# A survey of crystals of four elements in search of a wanted maximum zone-centre phonon frequency without LO shift

Which of 8 crystals of four elements has a maximum zone-centre phonon frequency without LO shift of 349.7 cm⁻¹, within 20.0 cm⁻¹? We answer this by calculating candidates one by one with PBE in VASP 6.6.1.

Earlier calculations provide the volume per atom of each candidate, and we list these values here.

```
candidate   structure  volume per atom (Å³)
NiPdTeSe         P3m1                  18.8
Zn2HgTe2Se      I-4m2                  29.7
NbVBC             R3m                  10.6
HfTiGe2O6       Fm-3m                  12.7
Cs3KAg2As2         Pm                  36.9
MgZn3Te2S2       P3m1                  25.5
MgZnPbN2         P2/c                  14.6
CsRbZrCl6       F-43m                  33.1
```

The choice is guided by a trend seen in earlier results for crystals of four elements: a larger volume per atom mostly comes with a lower maximum zone-centre phonon frequency without LO shift. The first candidate is CsRbZrCl6, and its maximum zone-centre phonon frequency without LO shift comes out as 309.9 cm⁻¹. Being below the target, this points to a smaller volume per atom, so we try MgZn3Te2S2 at 25.5 Å³. It yields 336.0 cm⁻¹. This is the crystal that was sought, so the search ends here.